For ZrNb3 (Cmmm), the mean nearest-neighbour distance should come to 2.8168 Å, within 0.0020 Å, and the task is to find the biaxial strain in the (001) plane that does this. Calculations are made with PET-OMat-S in UPET. For reference, the settings that can be run are -2.4, -1.2, 0, +1.2 and +2.4 %. Values in between cannot be computed directly.

At +2.4 % the result is 2.7872 Å. The starting point was the extreme setting, and the value it produced was too low. Because no setting lies further out, the remaining candidates are all on one side. Running +1.2 % gives 2.8003 Å. A linear estimate from the last two points puts the target near -0.3 %. I run at 0 %, the closest setting, and get 2.8163 Å. With this result inside the tolerance, the search is complete after three runs.

Below is the full list of these runs, in the order in which they were run.

```
strain (%)  mean nearest-neighbour distance (Å)
2.4                                      2.7872
1.2                                      2.8003
0                                        2.8163
```